To find the biaxial strain in the (001) plane for which the mean nearest-neighbour distance of La2Mn3Ir3Ge4 (P2/m) equals 2.6066 Å within 0.0030 Å, we run a series of MACE-MPA-0 calculations in MACE. Runs can be carried out at -1.5, -0.75, 0, +0.75 and +1.5 % but not in between or beyond these settings.

The search begins at 0 %, with a result of 2.6359 Å. So far the value is too high. Since stretching a crystal usually moves its atoms apart, the next run moves to the side that this points to, with -0.75 %, and gives 2.6214 Å. From a linear estimate based on the last two runs, the target lies at about -1.52 %. Running at -1.5 %, the nearest available setting, yields 2.6074 Å. With the result inside the tolerance around the target of 2.6066 Å, the search is complete.